# Determination of the biaxial strain in the (010) plane at which Si3SnO8 (C2/m) attains a prescribed band gap

The biaxial strain in the (010) plane at which the band gap of Si3SnO8 (C2/m) attains 6.501 eV, to within 0.020 eV, is to be determined. For this purpose, calculations are carried out with GLLB-SC using GPAW 26.7.0. The crystal structures had been relaxed beforehand with r2SCAN. The settings open to calculation are restricted to -3, -2, -1 and 0 %.

A value of 6.093 eV results from the first run, at 0 %. A value that is too low was obtained in the first run, which used the end point of the range of settings. The remaining settings all lie on one side of it, and -2 % is taken next. It gives 6.363 eV. A straight line drawn through the last two points meets the target at about -3.0 %. The next run is carried out at the nearest available setting, -3 %, with the result 6.506 eV. This value lies within the tolerance of the target, so the search is concluded after three runs.